At which pressure does the lattice parameter a of GaIn5Sb6 (C2/m) reach 13.25 Å, within 0.01 Å? We answer this with r2SCAN calculations in VASP. Only the settings 0, 0.5, 1 and 2 GPa are available, so the search is limited to these values.

The search opens with a run at 0 GPa, which gives 13.33 Å. Our value is too high, and pressure usually shortens the lattice parameters. The search therefore moves to 0.5 GPa, where we get 13.29 Å. A straight line through the last two runs reaches the target at about 1.00 GPa. The nearest available setting is 1 GPa, which gives 13.25 Å. The value lies within the tolerance of the target, so no further runs are needed.